### Selecting from crystals that contain cobalt by longitudinal speed of sound

The task: find which of 11 crystals that contain cobalt reaches a longitudinal speed of sound of 5.51 km/s, within 0.06 km/s, calculating one candidate at a time with MACE-MPA-0 in MACE.

The table lists the mean nearest-neighbour distance of each candidate from earlier calculations.

```
candidate,structure,mean nearest-neighbour distance (Å)
V2CoNiSi8,C2/m,2.3257
Co3AgW2,R-3m,2.5311
HfCoSi,half-Heusler,2.4935
MnCoRhGe,F-43m,2.5725
CoNi5Pt2,Immm,2.5835
Co4Ni5Mo3,P4/mmm,2.5231
AlInCoRu,P4mm,2.6043
Co2Ag3,R-3m,2.7618
Al8CoNi7,Pmmm,2.4891
TiCo4Mo,R-3m,2.4571
AlCo,CsCl type,2.4684
```

The choice is guided by earlier results for crystals that contain cobalt: where the mean nearest-neighbour distance is larger, values of longitudinal speed of sound are mostly lower.

First comes CoNi5Pt2, which gives 5.28 km/s. The value is too low, so MnCoRhGe is tried next for its smaller mean nearest-neighbour distance of 2.5725 Å. It gives 5.48 km/s. This is the crystal that was looked for, and the search ends.